# The Fermi velocity of crystals of the WC type: a screening for a target value

Out of 11 crystals of the WC type, one is sought whose Fermi velocity equals 8.8 ×10⁵ m/s within 0.2 ×10⁵ m/s. The Fermi velocity is computed candidate by candidate with TPSS in VASP. The atomic positions and cell shapes had been optimised with PBEsol in advance.

The table below lists the candidates together with their mean atomic mass, which is already known.

| candidate | mean atomic mass (u) |
|---|---|
| AgMo | 101.9 |
| AgPt | 151.5 |
| CoAg | 83.4 |
| NiAg | 83.3 |
| MnCo | 56.9 |
| FeNi | 57.3 |
| CoCu | 61.2 |
| FeCo | 57.4 |
| CoPd | 82.7 |
| WN | 98.9 |
| CoRh | 80.9 |

Among crystals of the WC type, the mean atomic mass and the Fermi velocity mostly rise together, according to earlier results. The search uses this relation.

The first candidate is AgMo. Its Fermi velocity comes out as 6.0 ×10⁵ m/s. The value falls short of the target, so the search moves to a higher mean atomic mass. The next candidate, AgPt, has 151.5 u. It yields 8.8 ×10⁵ m/s. With this result the sought crystal is found. The search is complete.